Using r2SCAN in VASP 6.6.1, I searched 11 crystals that contain vanadium for a formation energy of -1.319 eV/atom, within 0.050 eV/atom, one calculation at a time. Before choosing, it helps to look at the mean nearest-neighbour distance of the candidates, which earlier calculations have already supplied. The table below gathers them.

\begin{tabular}{lrr}
\hline
candidate & structure & mean nearest-neighbour distance (Å) \\
\hline
V2In & I4/mmm & 2.629 \\
HfVRu2O8 & P-4m2 & 1.947 \\
HfNbV2N4 & P4/mmm & 2.158 \\
Ti6VW3Si6 & P312 & 2.536 \\
VMoGe4 & Pmc2\_1 & 2.573 \\
Ta5VN6 & P-62m & 2.046 \\
Cs2LiVS4 & Fddd & 2.539 \\
NbVCN & R3m & 2.119 \\
Ti3VSi4 & Pm & 2.455 \\
Ta2VC3 & C2/m & 2.169 \\
Ta2VB6 & R-3m & 1.958 \\
\hline
\end{tabular}

In earlier results for crystals that contain vanadium, a larger mean nearest-neighbour distance is mostly paired with a higher formation energy. I used that pattern to decide which candidate to try.

I began with VMoGe4 and got -0.116 eV/atom. Since the value is too high, I chose NbVCN, with a mean nearest-neighbour distance of 2.119 Å, which is smaller. The result is -0.837 eV/atom. The value is too high, so the next candidate has a smaller mean nearest-neighbour distance: HfVRu2O8, at 1.947 Å, giving -2.043 eV/atom. Drawing a straight line through the last two results, I expect the target near a mean nearest-neighbour distance of 2.050 Å. The closest candidate left is Ta5VN6, at 2.046 Å, which gives -1.340 eV/atom. So this is the crystal the search was meant to find.